Crystals that contain platinum screened for a target volume per atom

There are 12 crystals that contain platinum to choose from. The aim is a volume per atom of 14.256 Å³, within 0.500 Å³. Candidates are calculated one after the other with MACE-MPA-0 in MACE 0.3.16.

Below, the candidates appear with their known mean atomic mass.

```
candidate	structure	mean atomic mass (u)
Cu2Pt	Immm	107.4
NiPtSe2	P-3m1	102.9
PtRhO4	Cmmm	60.3
La7Pt3	P6_3mc	155.8
PdPt2IrSi4	Pm	100.1
ErPtBi	half-Heusler	190.4
NiPtSiGe	Pmc2_1	88.6
Co3Pt2	P-3m1	113.4
Ni2PdPtSi2Ge2	Pm	77.5
PtW3	Pm-3n	186.7
In3Pt2	P-3m1	146.9
CoNi2Pt	P4mm	92.8
```

The choice is guided by a trend. For crystals that contain platinum, those with a higher mean atomic mass mostly show a larger volume per atom.

A first calculation, for NiPtSe2, gives a volume per atom of 17.614 Å³.

This is too high. The next candidate should have a lower mean atomic mass. We take NiPtSiGe, with a mean atomic mass of 88.6 u. It gives 14.438 Å³.

This crystal meets the requirement, and the search ends.